We calculate the formation energy of 13 crystals of space group Cm one by one with PBEsol in Quantum ESPRESSO until one reaches -0.7362 eV/atom within 0.0600 eV/atom. The following table collects the mean nearest-neighbour distance of the candidates from earlier calculations.

| candidate | mean nearest-neighbour distance (Å) |
|---|---|
| Hf2Ti2ZnAu | 2.7870 |
| In4As2PN | 2.3813 |
| Al6SbAs4P | 2.4388 |
| Al3Ga3SbN5 | 1.9652 |
| In5BN6 | 1.9491 |
| ScGaB2N4 | 1.6800 |
| Ga4InSb5 | 2.6580 |
| GaSn11 | 2.9726 |
| Ti2SnPb3O9 | 2.0244 |
| Al2GaInSb4 | 2.6675 |
| Ta2W3CN4 | 2.1813 |
| AlIn4SbAs5P | 2.5527 |
| YScAl4N6 | 1.9345 |

Earlier results for crystals of space group Cm show that those with a larger mean nearest-neighbour distance mostly have a higher formation energy, and this guides the choice.

The search begins with AlIn4SbAs5P. Its formation energy is -0.1040 eV/atom.

To bring the value down, we take Ta2W3CN4, a crystal with a smaller mean nearest-neighbour distance of 2.1813 Å. The result is -0.7495 eV/atom.

This crystal meets the criterion, and the search closes.